### Matching a required band gap within crystals that contain lead

Which of 13 crystals that contain lead has a band gap of 2.4 eV, within 0.1 eV? The band gap is calculated with HSE06@PBE in GPAW, one candidate at a time. Geometries come from a prior relaxation with r2SCAN.

Known mean atomic mass of the candidates:

| candidate | structure | mean atomic mass (u) |
|---|---|---|
| Cs2Pb2Br3Cl3 | Pmm2 | 103 |
| CdPbSe2 | P-4m2 | 119 |
| Pb4SeS3 | C2/m | 125 |
| CsKPbH6O6 | R3 | 32 |
| SrPbO3 | P6_3mc | 69 |
| ZrAl2PbO6 | I-42m | 45 |
| BaSrPb2O6 | Imm2 | 74 |
| CdPb3Se4 | C2/m | 131 |
| PbZrO3 | P4mm | 69 |
| ZrAl2PbO6 | P4/mmm | 45 |
| WMoPb2O8 | I-4 | 69 |
| MoPb2O5 | C2/m | 74 |
| Rb2PbCl6 | Fm-3m | 66 |

The choice is guided by earlier results for crystals that contain lead: a higher mean atomic mass usually comes with a smaller band gap.

ZrAl2PbO6 (P4/mmm) is calculated first and gives 3.2 eV. This is too high, so the next candidate has a higher mean atomic mass: Rb2PbCl6, with 66 u. It gives 2.4 eV. This is within the tolerance, and the search stops at this crystal after two runs.